### Tuning the minimum direct gap of MgZnSe2 (P3m1) by thickness of a film with (11-20) faces

The aim is to find the thickness of a film with (11-20) faces that brings the minimum direct gap of MgZnSe2 (P3m1) to 3.287 eV, to within 0.030 eV. Each run is a calculation with HSE06@PBE in GPAW. The crystal structures had been relaxed with PBEsol before these calculations. Calculations are available only at 4.1, 6.1, 8.2 and 10.2 Å.

The first run, at 4.1 Å, gives 3.865 eV. At the first setting, which lies at the edge of the range, the value was too high. The search continues on the only side left, with 8.2 Å, and the result is 3.384 eV. The last step went the right way but not far enough, so the next run is at 10.2 Å, further on. It gives 3.270 eV. That is close enough to the target of 3.287 eV, and the search stops here.